The task is to find the strain along [100] under uniaxial stress that gives Ge3SnTe4 (C2/m) a volume per atom of 27.60 Å³ within 0.02 Å³. Each run is an r2SCAN calculation in VASP. Calculations can only be done at -3.6, -2.4, -1.2 and 0 %.

I started at 0 %, which gives 28.03 Å³. So far the value is too high. The next setting follows from the fact that stretching a crystal usually gives it more volume, which points to -1.2 %. Its result is 27.88 Å³.

A straight line through the last two runs reaches the target at about -3.4 %. The nearest available setting is -3.6 %, which gives 27.61 Å³. This is close enough to 27.60 Å³, and the search ends after three runs.